I wanted to find which of 10 crystals that contain selenium has an effective electron mass of 0.16 mₑ, within 0.03 mₑ, calculating the effective electron mass for one candidate at a time with SG4 in VASP.

From earlier calculations I already have the band gap for every candidate, as shown in the following table.

```
candidate,structure,band gap (eV)
AlAuSeS,I2_12_12_1,0.7
YBi3Se2O4,Amm2,1.5
YBiSeO2,Cmcm,1.5
Ba2HfSe2S2,I4/mmm,0.5
Ga3CuP2Se2,P-4m2,0.5
AlAgSeS,I2_12_12_1,1.5
InCu2BSe4,I-4,0.6
ScCuSe2,I-42d,1.1
Ga2TeSeS,Cc,1.7
Y3BiSe2O4,Amm2,1.7
```

For crystals that contain selenium, earlier results show that a larger band gap mostly goes with a larger effective electron mass, and I choose the next candidate on that basis.

I started with Y3BiSe2O4 and obtained 0.89 mₑ. Since the value exceeds the target, I took InCu2BSe4, whose band gap is smaller at 0.6 eV. The result was 0.08 mₑ. A straight line through the last two results puts the target at a band gap of about 0.7 eV. Of the remaining candidates, AlAuSeS comes nearest (0.7 eV), and it gave 0.14 mₑ. This crystal is the one I was looking for.